The band gap of 13 crystals of space group P-4m2 is calculated one by one with WC in FLEUR MaX-R8.1 until one comes to 1.32 eV within 0.10 eV. Structures used here come from an earlier relaxation with PBE.

Each candidate with its known mean atomic mass:

```
candidate    mean atomic mass (u)
GaAlN2                      31.18
Mg4Te3S                     64.01
ZrHfO4                      55.62
Ga2Fe3Mo3C2                 61.89
Na4Tl3Cd                   102.19
Al4BiSb3                    85.27
Ga2PN                       46.11
MnCoNi3Pt3                 109.40
Zn2SeS                      60.45
Na4Tl3Hg                   113.21
NiPd2RuGe2                  86.31
In2PN                       68.66
Al2PN                       24.74
```

In earlier results for crystals of space group P-4m2, those whose mean atomic mass is higher mostly have a smaller band gap. The selection follows this rule, restricted to crystals of space group P-4m2. The search begins with Al4BiSb3, whose band gap comes out at 0.70 eV. The result falls short of the target. Next is In2PN, whose mean atomic mass is lower at 68.66 u, and it gives 0.00 eV. In2PN goes against the expected trend and lands further from the target. The mean atomic mass alone does not decide, and the search goes on. The next candidate, Ga2PN, has a lower mean atomic mass of 46.11 u and gives 0.35 eV. The next candidate, Al2PN, has a lower mean atomic mass of 24.74 u and gives 1.29 eV. This matches the target of 1.32 eV within the tolerance, so the crystal is the one looked for.